Using G0W0@PBE in VASP, I searched for the biaxial strain in the (0001) plane at which SrAlSiH (P3m1) has a minimum direct gap of 1.76 eV, within 0.01 eV. Before these runs, all structures were relaxed with PBEsol. Settings other than -2.25, -1.5, -0.75 and 0 % could not be run, so only those values are covered.

First try: 0 %, which gives 1.64 eV.

With the first run at the end of the range already too low, the search could only move one way. Running -0.75 % gave 1.70 eV.

Linearly, the last two runs point to about -1.50 %. I used -1.5 %, the nearest setting, and got 1.76 eV.

That is within tolerance of the target, so the search stops here.

Below is each run mentioned above, listed in the order it was made.

| strain (%) | minimum direct gap (eV) |
|---|---|
| 0 | 1.64 |
| -0.75 | 1.70 |
| -1.5 | 1.76 |